The aim is to find, among 13 boron-doped crystals that contain oxygen, a crystal whose change in volume per atom is 3.4 % to within 0.2 %. The change in volume per atom was computed with PBE in VASP 6.6.1, one candidate at a time. For each candidate, the distance to the site's neighbours is already known from earlier calculations, as listed below.

| candidate | crystal structure | defect | mean distance to neighbours (Å) |
|---|---|---|---|
| Be4TeO7 | F-43m | B-doped, cell of 48 atoms | 1.51 |
| Si2GeO6 | C2 | B-doped, cell of 36 atoms | 1.48 |
| Zn2SiO4 | I-42d | B-doped, cell of 28 atoms | 1.49 |
| Si2N2O | Cmc2_1 | B-doped, cell of 30 atoms | 1.56 |
| ZrHfSi2O8 | I-4 | B-doped, cell of 24 atoms | 1.52 |
| Si3GeO8 | Cmmm | B-doped, cell of 24 atoms | 1.96 |
| NaYC2O6 | C2 | B-doped, cell of 30 atoms | 1.37 |
| SiGeO4 | P2_1 | B-doped, cell of 24 atoms | 1.47 |
| MgSiO3 | Imm2 | B-doped, cell of 30 atoms | 1.84 |
| Mg6SnPbO2 | Fm-3m | B-doped, cell of 30 atoms | 2.29 |
| ZnSiO3 | R32 | B-doped, cell of 40 atoms | 2.11 |
| MgZn3Cd2O6 | P3m1 | B-doped, cell of 36 atoms | 1.55 |
| ZnBeO2 | P3m1 | B-doped, cell of 36 atoms | 1.55 |

Among boron-doped crystals that contain oxygen, a larger distance to the site's neighbours mostly goes with a larger change in volume per atom, according to earlier results. This guides which candidate to try next.

The first candidate is B-doped MgZn3Cd2O6, whose change in volume per atom comes out as -3.5 %.

Since the result is too low, we moved to a larger distance to the site's neighbours and calculated B-doped ZnSiO3 (2.11 Å), obtaining 1.6 %.

This is below the target, so we turned to B-doped Mg6SnPbO2, whose distance to the site's neighbours of 2.29 Å is larger. Its result is 3.3 %.

With this result, the crystal is identified after three runs.